Adjusting the biaxial strain in its plane to reach a set band gap in Hf6TeSeS10 (single layer)

To establish the biaxial strain in its plane that gives Hf6TeSeS10 (single layer) a band gap of 1.02 eV (tolerance 0.02 eV), a series of PBE calculations was performed with GPAW. Runs are available at 0, +1, +2 and +3 % and at no other settings.

The first calculation, at 0 %, gave 0.68 eV.

An extreme setting was used for the first run, and its value fell short of the target. The remaining candidates therefore all lay to one side of it. Moving to +2 % gave 0.92 eV.

The last two results, joined by a straight line, point to about +2.8 %. A calculation at the nearest available setting, +3 %, gave 1.03 eV.

With this value inside the tolerance, the search was concluded.

The runs set out above are listed again below, in the order in which they were completed.

| strain (%) | band gap (eV) |
|---|---|
| 0 | 0.68 |
| 2 | 0.92 |
| 3 | 1.03 |